### Matching a target Debye temperature within crystals of three elements

Target: a Debye temperature of 842.90 K, within 20.00 K. Candidates: 14 crystals of three elements. Each is calculated in turn with HSE06 in the unnamed plane-wave code.

Input data: the mean nearest-neighbour distance of each candidate, from earlier calculations.

| candidate | structure | mean nearest-neighbour distance (Å) |
|---|---|---|
| BaAsF | Cmcm | 2.589 |
| Lu3MgO | Pm-3m | 2.557 |
| Nb2CuSi2 | Immm | 2.454 |
| Nb2Al3Ni | P6_3/mmc | 2.560 |
| BaMgAl3 | I-4m2 | 2.902 |
| ZrTaN2 | Pmma | 2.233 |
| WMoN2 | P3m1 | 1.968 |
| Hf3C2N | I4/mmm | 2.290 |
| NbW4Mo | C2/m | 2.738 |
| NbRuGe | P-6m2 | 2.589 |
| ZrNbC2 | P-3m1 | 2.272 |
| V2CrFe | Heusler | 2.470 |
| Ti2AlMo | P4/mmm | 2.722 |
| TaVB4 | Pmma | 1.934 |

Among crystals of three elements, a larger mean nearest-neighbour distance mostly goes with a lower Debye temperature. Earlier results show this. The search uses it as a guide.

The first calculation is for Ti2AlMo. The result is 430.00 K. The result falls short. The search moves to a smaller mean nearest-neighbour distance. The candidate is WMoN2, at 1.968 Å. The result is 412.45 K. WMoN2 did not bring the result closer. The mean nearest-neighbour distance is only a rough guide. Since the value is too low, TaVB4 follows. Its mean nearest-neighbour distance of 1.934 Å is smaller. The calculation gives 837.63 K. The tolerance is met. This crystal is the result of the search.